### Search over biaxial strain in the (001) plane for a specified mean nearest-neighbour distance of In6AsP5 (C222)

The aim is to find the biaxial strain in the (001) plane that brings the mean nearest-neighbour distance of In6AsP5 (C222) to 2.5693 Å, within a tolerance of 0.0010 Å. The calculations are carried out with PBE in the unnamed plane-wave code. It should be recorded that runs were possible at -2.4, -1.6, -0.8 and 0 % and at no other settings.

The series began at 0 %, with a result of 2.5890 Å.
It is known that stretching a crystal usually moves its atoms apart. As the present value is too high, the search moved to -1.6 %, which gave 2.5757 Å.
The last two results, joined by a straight line, indicate roughly -2.37 %. At -2.4 %, the closest setting, the result was 2.5692 Å.
The target is thus met within the tolerance, and the search concludes.